## On the choice of biaxial strain in the (0001) plane that gives SiC2 (P-3m1) a desired in-plane stress

The question here is at which biaxial strain in the (0001) plane the in-plane stress of SiC2 (P-3m1) reaches 2.922 GPa, within 0.600 GPa, and calculations with r2SCAN in VASP are used to answer it. At our disposal are runs at the settings -1, -0.5, +0.5 and +1 % and at no others, and it is within this set that the answer has to be found.

A first calculation at −0.5 % yields −3.061 GPa. It is known that more stretching needs more tensile stress. With the current value too low, this fixes the side on which the search must continue, and the run with +1 % returned 5.725 GPa.

On a linear estimate based on the last two runs the target lies at roughly +0.52 %. Of the settings available, +0.5 % comes closest, and there the result is 2.926 GPa. This meets the target 2.922 GPa within the tolerance, which concludes the search after three runs.